Which of 11 crystals of space group P-6m2 has an elastic constant C11 of 563.73 GPa, to within 20.00 GPa? To answer this, the elastic constant C11 is calculated for individual candidates in turn, using PET-OMAD-S in UPET 0.3.1. Earlier calculations provide the volume per atom for each candidate. These values are given in the following table.

| candidate | volume per atom (Å³) |
|---|---|
| Li5Hg | 20.25 |
| Pd2SnBi | 20.87 |
| ZrTiSi2 | 17.48 |
| CaLiY6 | 30.63 |
| Zr4AlGe | 19.39 |
| W4MoN5 | 10.06 |
| Cd3Sn3B2C2 | 17.49 |
| Pt6RhIr | 14.75 |
| HfTi7S8 | 14.64 |
| VWN2 | 9.28 |
| MgCdAsCl | 25.01 |

Within crystals of space group P-6m2, earlier results show a lower elastic constant C11 for most of those with a larger volume per atom. This serves as a guide in choosing among the candidates. For Pd2SnBi, the first candidate, the calculated elastic constant C11 is 121.05 GPa. The result lies below the target, so W4MoN5 is taken next because of its smaller volume per atom of 10.06 Å³. It gives 536.24 GPa. A linear estimate from the last two results places the target near a volume per atom of 9.34 Å³. The closest remaining candidate is VWN2, at 9.28 Å³. Its result is 573.00 GPa. The search is therefore complete, with this crystal as the result after three runs.